To identify which of 10 crystals of space group R3m that contain selenium reaches a minimum direct gap of 1.06 eV, within 0.06 eV, the candidates are calculated in turn with HSEsol in VASP 6.6.1. All calculations were performed on structures relaxed with PBE+D3(BJ). Each candidate is listed below with its mean atomic mass, known in advance.

| candidate | mean atomic mass (u) |
|---|---|
| Ga2TeSe | 86.5 |
| InSbTeSe2 | 104.4 |
| Sb2Te2Se | 115.5 |
| Bi3SbSe6 | 122.3 |
| ScSbTe2Se | 100.2 |
| BiSbTeSe2 | 123.3 |
| Al2TeSe | 65.1 |
| GaInSe2 | 85.6 |
| MoSe2 | 84.6 |
| BiSbTe2Se | 133.0 |

Earlier results for crystals of space group R3m that contain selenium indicate that a higher mean atomic mass mostly comes with a smaller minimum direct gap, and the candidates are chosen with this in mind.

The first candidate is Ga2TeSe, for which a minimum direct gap of 0.86 eV is obtained. Too low a value is obtained, so the search moves to a lower mean atomic mass. For MoSe2, with 84.6 u, the result is 2.11 eV. Too high a value is obtained, so the search moves to a higher mean atomic mass. For GaInSe2, with 85.6 u, the result is 1.01 eV. With this result, the search is concluded. This crystal meets the target.